The task is to find, among 13 gallium-doped crystals, one with a substitution energy of -0.6 eV, within 0.1 eV. Candidates are calculated one by one with PBEsol in GPAW. The table lists the change in volume per atom of each candidate. The values come from earlier calculations.

| candidate | crystal structure | defect | change in volume (%) |
|---|---|---|---|
| SiGe2 | P3m1 | Ga-doped, cell of 36 atoms | 0.4 |
| Si5Ge2 | R3m | Ga-doped, cell of 42 atoms | 0.4 |
| Si3GeC2 | Pmm2 | Ga-doped, cell of 24 atoms | 1.2 |
| WSiGe | I4mm | Ga-doped, cell of 27 atoms | 0.1 |
| Si3Sn2C5 | R3m | Ga-doped, cell of 30 atoms | 1.2 |
| TaAlOs2 | Heusler | Ga-doped, cell of 32 atoms | 0.1 |
| SrPd2Ge2 | I4/mmm | Ga-doped, cell of 25 atoms | 0.2 |
| SiC | P6_3mc | Ga-doped, cell of 32 atoms | 1.4 |
| Cs2ReCl6 | Fm-3m | Ga-doped, cell of 36 atoms | -0.3 |
| SiGe3 | P-6m2 | Ga-doped, cell of 32 atoms | 0.5 |
| CaBe2Ge2 | P4/nmm | Ga-doped, cell of 30 atoms | 0.1 |
| Si2Ge9Sn | P3m1 | Ga-doped, cell of 48 atoms | -1.1 |
| Ge4SnC | P3m1 | Ga-doped, cell of 24 atoms | -2.6 |

Earlier results for gallium-doped crystals show a trend. Those with a larger change in volume per atom mostly have a higher substitution energy. This guides the choice. Start with Ga-doped Si2Ge9Sn. Result: -0.3 eV. The last result is too high. So a crystal with a smaller change in volume per atom is next: Ga-doped Ge4SnC, with -2.6 %. It gives -0.6 eV. That is close enough to -0.6 eV. This crystal is the answer.